The target is a mean nearest-neighbour distance of 2.4512 Å, within 0.0200 Å. The candidates are 9 crystals that contain arsenic. They are calculated one after the other with PBEsol+SOC in the unnamed code.

For guidance, here is the known mean atomic mass of each candidate:

```
candidate,structure,mean atomic mass (u)
Ni2SbAs,P-6m2,78.5
Sc2In2As3N,I4/mmm,69.8
TlAs,CsCl type,139.7
Sc2Ga2As3N,I4/mmm,58.5
GaInAs2,P-4m2,83.6
GaInAs2,P3m1,83.6
Mg3As2,P-3m1,44.6
BaPdAs,P-6m2,106.2
Sc2Al2As3N,I4/mmm,47.8
```

The choice is guided by earlier results. For crystals that contain arsenic, a higher mean atomic mass mostly means a larger mean nearest-neighbour distance.

1. The search begins with TlAs. The result is 3.1060 Å.
2. The result is above the target, so we pick a crystal with a lower mean atomic mass. This is Sc2Ga2As3N, with 58.5 u. It yields 2.3411 Å.
3. The last two results, joined by a straight line, suggest a mean atomic mass of about 70.2 u. Next is Sc2In2As3N, whose mean atomic mass of 69.8 u comes nearest. It gives 2.4628 Å.

This is within the tolerance. The search is complete.